**Searching crystals of space group P4/nmm for a target density**

Which of these 13 crystals of space group P4/nmm comes to a density of 3.8 g/cm³, within 0.4 g/cm³? Each is calculated in turn with r2SCAN using the unnamed code. For every candidate, the mean atomic mass is known in advance:

| candidate | mean atomic mass (u) |
|---|---|
| GaAu | 133 |
| CaMnPF | 36 |
| HfTiSi | 85 |
| WMo | 140 |
| BaMgSi | 63 |
| TaVN | 82 |
| LaScTe | 104 |
| BaCdBiF | 119 |
| In2SeS | 85 |
| LuS2 | 80 |
| CuHgAs | 113 |
| NaMgAs | 41 |
| CaLiBi | 85 |

Within crystals of space group P4/nmm, earlier results link a higher mean atomic mass to a higher density in most cases. This points the search to the next candidate.

For TaVN, calculated first, the result is 11.8 g/cm³.

The last value is too high. A lower mean atomic mass points to CaMnPF, at 36 u, which gives 3.7 g/cm³.

This crystal is therefore the one sought, and the search ends after two runs.